### A worked search through crystals of space group P-62m for a given longitudinal speed of sound

The task is to find which of 12 crystals of space group P-62m has a longitudinal speed of sound of 7.427 km/s, within 0.100 km/s. For this, the longitudinal speed of sound of one candidate after another is calculated with MACE-MPA-0, using MACE. The mean atomic mass of each candidate is already known and is listed in the following table.

```
candidate    mean atomic mass (u)
VFeB                        39.20
Hf3Sb2S3                   109.40
LaRhSb                     121.19
NiPtSi                      93.95
LaInPt                     149.60
Hf3As2S3                    97.69
Zr3Al3Cu2Rh                 64.96
CoMoSi                      60.99
LaInAu                     150.23
Zr3Al3Cu2Pt                 75.20
Hf3Bi2S3                   131.20
Zr3HfCr2N6                  53.35
```

For crystals of space group P-62m, the mean atomic mass and the longitudinal speed of sound have mostly moved in opposite directions in earlier results: a higher mean atomic mass went with a lower longitudinal speed of sound. The next candidate is chosen on this basis.

1. The calculation is first made for NiPtSi, giving 4.650 km/s.
2. The result lies below the target. For this reason VFeB is taken next, as its mean atomic mass is lower (39.20 u). A value of 7.474 km/s is obtained.

The crystal that was sought has thus been found.